Finding a crystal with a given mean nearest-neighbour distance among crystals that contain silicon

In this example we search among 8 crystals that contain silicon. The goal is a mean nearest-neighbour distance of 2.39 Å, within 0.03 Å. We run PBEsol calculations in VASP, one candidate after another. The mean atomic mass does not need to be calculated. The table below gives it for every candidate.

```
candidate  structure  mean atomic mass (u)
Co3PdSi8        Pmmm                  42.3
Si2SnCO8          Pm                  26.2
Si7SnC8           Cm                  25.7
Li2ZrSiO5     P4/nmm                  23.7
ZrHf3Si4      Cmc2_1                  92.4
HfTiSi2S8      I-4m2                  44.9
KSrSiO3F       P-6m2                  31.7
Co2SiO4       spinel                  30.0
```

For crystals that contain silicon, a higher mean atomic mass mostly goes with a larger mean nearest-neighbour distance. Earlier results show this. It helps us pick the next candidate.

The search starts at Si2SnCO8. There the mean nearest-neighbour distance is 1.62 Å.

The value lies below the target. The next candidate should have a higher mean atomic mass. HfTiSi2S8 has 44.9 u, and it gives 2.19 Å.

This falls short of the target. Next we look for a higher mean atomic mass. We take ZrHf3Si4, whose mean atomic mass is 92.4 u. It yields 2.57 Å.

This search ends without finding the wanted crystal. The results so far narrow the mean atomic mass down to a range. The search rule narrows it in the same way. That range runs from 44.9 u to 92.4 u. No untried candidate has a mean atomic mass inside it. The closest we came was ZrHf3Si4, at 2.57 Å.